## The minimum direct gap across films that contain gallium and the search for a target value

Among 14 films that contain gallium, we look for a minimum direct gap of 1.60 eV, allowing a tolerance of 0.06 eV. The minimum direct gap is computed with PBEsol in the unnamed code, one candidate at a time. Values of the mean nearest-neighbour distance are already available for all candidates from earlier calculations and are summarized in the following table.

```json
[
  {"candidate": "Ga2AsN(11-20)", "crystal structure": "R3m", "film": "3.6 Å", "mean nearest-neighbour distance (Å)": 1.991},
  {"candidate": "Ga4InAs5(11-20)", "crystal structure": "R3m", "film": "8.1 Å", "mean nearest-neighbour distance (Å)": 2.454},
  {"candidate": "AlGaInP3(11-20)", "crystal structure": "P3m1", "film": "7.9 Å", "mean nearest-neighbour distance (Å)": 2.365},
  {"candidate": "AlGaBi2(11-20)", "crystal structure": "P3m1", "film": "8.9 Å", "mean nearest-neighbour distance (Å)": 2.722},
  {"candidate": "AlGa4As4P(010)", "crystal structure": "Cm", "film": "4.0 Å", "mean nearest-neighbour distance (Å)": 2.359},
  {"candidate": "Ga5SbAs2P2(100)", "crystal structure": "Imm2", "film": "8.0 Å", "mean nearest-neighbour distance (Å)": 2.407},
  {"candidate": "GaN(10-10)", "crystal structure": "–", "film": "14 Å, Ga at the surface", "mean nearest-neighbour distance (Å)": 1.902},
  {"candidate": "GaInF6(11-20)", "crystal structure": "R-3", "film": "7.8 Å", "mean nearest-neighbour distance (Å)": 1.880},
  {"candidate": "Ga3InSb2AsP(010)", "crystal structure": "Cm", "film": "10.5 Å", "mean nearest-neighbour distance (Å)": 2.467},
  {"candidate": "Ga5AsP3N(100)", "crystal structure": "Imm2", "film": "3.8 Å", "mean nearest-neighbour distance (Å)": 2.180},
  {"candidate": "ScGa2InN4(11-20)", "crystal structure": "P3m1", "film": "6.7 Å", "mean nearest-neighbour distance (Å)": 1.945},
  {"candidate": "Ga2In3As2P3(11-20)", "crystal structure": "R3m", "film": "8.2 Å", "mean nearest-neighbour distance (Å)": 2.463},
  {"candidate": "Y2ScGaN4(11-20)", "crystal structure": "R3m", "film": "8.2 Å", "mean nearest-neighbour distance (Å)": 2.131},
  {"candidate": "AlGaAsN(11-20)", "crystal structure": "P3m1", "film": "7.0 Å", "mean nearest-neighbour distance (Å)": 2.011}
]
```

Earlier results for films that contain gallium show a tendency for the minimum direct gap to be smaller when the mean nearest-neighbour distance is larger. This is used to guide the selection.

1. The search begins with AlGaInP3(11-20). Its minimum direct gap is 1.53 eV.
2. Because this is too low, the search moves to Ga5AsP3N(100), a crystal with a smaller mean nearest-neighbour distance of 2.180 Å. Its result is 0.57 eV.
3. The calculation for Ga5AsP3N(100) does not follow the rule of thumb, since the result moves away from the target. Other factors besides the mean nearest-neighbour distance matter, so we continue. Since the result is too low, the next candidate should have a smaller mean nearest-neighbour distance. We choose GaInF6(11-20), with 1.880 Å, and obtain 3.41 eV.
4. From the last two results, a linear estimate suggests a mean nearest-neighbour distance of about 2.071 Å. We therefore calculate Y2ScGaN4(11-20), whose mean nearest-neighbour distance of 2.131 Å is the closest left, and obtain 0.72 eV.
5. The last two results define a straight line that reaches the target at a mean nearest-neighbour distance of about 2.049 Å. The nearest candidate still available is AlGaAsN(11-20), with 2.011 Å, and its result is 0.92 eV.
6. This is too low, so a crystal with a smaller mean nearest-neighbour distance comes next: GaN(10-10), whose mean nearest-neighbour distance is 1.902 Å. It gives 1.62 eV.

The search thus ends with this crystal, which meets the target within the tolerance.